Problem: among 9 crystals that contain titanium, find one with a Debye temperature within 10 K of 344 K. Method: MACE-MPA-0, in MACE, calculating one candidate after another. Earlier calculations give the volume per atom of each candidate, listed in the table below.

| candidate | volume per atom (Å³) |
|---|---|
| TiBiO3 (R3m) | 13.1 |
| TiNb3SiC3 (P3m1) | 12.4 |
| ZrTiCr2N4 (P2/m) | 9.7 |
| TiTa2NbO8 (P-1) | 11.8 |
| SrTi2PbO6 (Fm-3m) | 12.4 |
| TiTaNb2Re4 (P2_1/m) | 16.0 |
| TiNi2 (cubic Laves) | 12.7 |
| Hf2TiCrN4 (P2/m) | 10.4 |
| TiPt3 (Cu3Au type) | 15.3 |

Since earlier results for crystals that contain titanium show the Debye temperature mostly falling as the volume per atom rises, we choose candidates with this in mind.

Our first choice is TiTa2NbO8, which gives 468 K.

Too high. We therefore choose TiPt3, whose volume per atom is larger (15.3 Å³), and find 342 K.

The result fits the target of 344 K, so this is the crystal we wanted. In all, the search took two runs.